Identifying a crystal with the required maximum zone-centre phonon frequency without LO shift among crystals of space group P3m1

From a set of 12 crystals of space group P3m1, a crystal with a maximum zone-centre phonon frequency without LO shift of 726.96 cm⁻¹ is sought, with a tolerance of 20.00 cm⁻¹. The maximum zone-centre phonon frequency without LO shift is computed for one candidate at a time using SevenNet-0+D3(BJ) in SevenNet 0.13.0.

The known values of mean atomic mass for the candidates are given below.

| candidate | mean atomic mass (u) |
|---|---|
| W4Te3S5 | 107 |
| Ga4TeSeS2 | 69 |
| Zn2NCl | 45 |
| LiAsO2 | 28 |
| GaTlSeS | 96 |
| In2TeSe | 109 |
| TiSnS4 | 49 |
| YAlO3 | 33 |
| Zn4TeSe3 | 78 |
| GaInTeSe | 98 |
| ZnCdHgTe3 | 127 |
| Al2GaSb3 | 81 |

The selection of candidates is guided by earlier results for crystals of space group P3m1, in which a higher mean atomic mass mostly goes with a lower maximum zone-centre phonon frequency without LO shift.

TiSnS4 is taken as the first candidate. The calculated maximum zone-centre phonon frequency without LO shift is 340.04 cm⁻¹. The value lies below the target. The search therefore moves to YAlO3, whose mean atomic mass of 33 u is lower, and obtains 725.39 cm⁻¹. This crystal is therefore the one sought, and the search ends after two runs.